Which of the crystals of three elements has the wanted Debye temperature?

Using LDA in the unnamed code, I calculate the Debye temperature of one candidate at a time until one of 12 crystals of three elements reaches 344 K, within 20 K.

As a guide, here is the known mean atomic mass of each candidate.

```
candidate         structure  mean atomic mass (u)
AlInO3     cubic perovskite                  38.0
ScGaO3                  R-3                  32.5
V2Mn2O7                C2/m                  29.4
Ge2SeS3                R-3m                  53.4
TiInN2               P4/mmm                  47.7
ZrSi3O8                Cmmm                  25.3
LiCrO2                 C2/m                  22.7
FeRuSe4                P2/m                  78.8
HfTi3N4               Pm-3m                  47.3
Li3PSe4               I-42m                  46.0
CrAuO2                 C2/m                  70.2
ScAlO3             P6_3/mmc                  24.0
```

I choose the next candidate using a trend from earlier results: in crystals of three elements, a higher mean atomic mass mostly comes with a lower Debye temperature.

I begin the search with V2Mn2O7 and obtain a Debye temperature of 496 K. The result lies above the target. Next I take AlInO3, with a higher mean atomic mass of 38.0 u, and obtain 595 K. Contrary to the rule of thumb, AlInO3 takes the value further from the target. Evidently the mean atomic mass does not decide everything, and I continue. Since the value is too high, I choose a crystal with a higher mean atomic mass, namely TiInN2 at 47.7 u. Its result is 590 K. Since the value is too high, I choose a crystal with a higher mean atomic mass, namely CrAuO2 at 70.2 u. Its result is 352 K. With this crystal I have found the one with 344 K, after four runs in all.